This memo covers a search through 12 crystals of four elements for a band gap of 3.4 eV, with a tolerance of 0.1 eV. I run MS2 calculations in GPAW on one candidate at a time. All structures used here had already been relaxed with PBEsol.

I start from the mean atomic mass, which is available for all candidates:

| candidate | structure | mean atomic mass (u) |
|---|---|---|
| ZnAl4CdO8 | F-43m | 30 |
| LuMgScO4 | I4mm | 44 |
| GeSnPb3C3 | Pm | 106 |
| Ga2Cu2SeS3 | Pc | 55 |
| BaPbS2O6 | P2_1/m | 50 |
| Cd10TeSe8S | Cm | 96 |
| Cs2MnTlF6 | Fm-3m | 64 |
| Ti2Ta2Si3Ge | Pmmm | 77 |
| GaIn3Te2Se2 | C2 | 103 |
| Ga2SiGeO7 | Cm | 32 |
| Cu2ZnSnS4 | I-4 | 55 |
| Cs2CdPbCl6 | Fm-3m | 80 |

Earlier results for crystals of four elements show that those with a higher mean atomic mass mostly have a smaller band gap. This relation guides the choice among the candidates.

First run: Cs2CdPbCl6, giving 2.7 eV.

Below the target, so next comes Cs2MnTlF6, whose mean atomic mass is lower at 64 u. It gives 0.0 eV.

With Cs2MnTlF6 the result moved away from the target. So mean atomic mass alone does not settle it, and I continue. Since the result is below the target, I picked a crystal with a lower mean atomic mass: ZnAl4CdO8, at 30 u. It gives 3.4 eV.

That is within tolerance of the target, so this is the crystal the search was for.